Among 12 films with (11-20) faces, the aim is to find one whose electron affinity equals 4.759 eV to within 0.100 eV. Candidates are calculated one after another with PBE in SIESTA. All calculations start from structures relaxed beforehand with PBEsol. The following table reports the band gap of each candidate from earlier calculations.

\begin{tabular}{lrrr}
\hline
candidate & crystal structure & film & band gap (eV) \\
\hline
Ga3As2P(11-20) & P3m1 & 5.9 Å & 0.3 \\
Zn2TeS(11-20) & R3m & 8.1 Å & 2.2 \\
AlAuO2(11-20) & R-3m & 4.3 Å & 0.9 \\
InN(11-20) & wurtzite & 3.5 Å & 1.3 \\
In3Sb2As(11-20) & P3m1 & 9.0 Å & 0.9 \\
K4ZnP2(11-20) & R-3m & 11.2 Å & 0.7 \\
LaYO3(11-20) & P-3m1 & 3.8 Å & 3.2 \\
AlInCdO4(11-20) & R3m & 5.0 Å & 1.0 \\
Ca4Sb2Se(11-20) & P-6m2 & 12.4 Å & 1.1 \\
Mg2Zn2CdS5(11-20) & R3m & 7.9 Å & 2.8 \\
In3SbAsP(11-20) & P3m1 & 4.4 Å & 1.6 \\
ZnS(11-20) & P6\_3mc & 5.7 Å & 3.1 \\
\hline
\end{tabular}

Among films with (11-20) faces, a larger band gap mostly goes with a smaller value of electron affinity, according to earlier results. The search makes use of this.

First, ZnS(11-20) is calculated, giving an electron affinity of 3.132 eV.

The result lies below the target. The search therefore moves to In3SbAsP(11-20), whose band gap is smaller at 1.6 eV, and obtains 3.344 eV.

Too low a value calls for a smaller band gap, so K4ZnP2(11-20) (0.7 eV) follows. It gives 1.364 eV.

The result for K4ZnP2(11-20) moved away from the target, against the rule of thumb, so the band gap does not account for everything. The search continues. To raise the value, the next candidate is Ga3As2P(11-20), with a smaller band gap of 0.3 eV. Its result is 4.736 eV.

This crystal fulfils the condition, which concludes the search.